### Search over biaxial strain in the (11-20) plane for the band gap of Y2SO2 (P-3m1)

At which biaxial strain in the (11-20) plane does the band gap of Y2SO2 (P-3m1) reach 2.809 eV, within 0.010 eV? Calculations with PBE in Quantum ESPRESSO 7.5 answer this. The available settings are limited to -1, 0, +1 and +2 %.

The search starts at 0 %, which gives 3.011 eV. Too high, but the direction is not yet known, so the next run is at -1 %. It gives 3.031 eV. The last step went the wrong way, so the next run is on the other side, at +1 %. It gives 2.913 eV. A straight line through the last two runs reaches the target at about +2.8 %. The nearest available setting, +2 %, gives 2.804 eV. The value is close enough to the target, so no further run is needed. The search took four runs.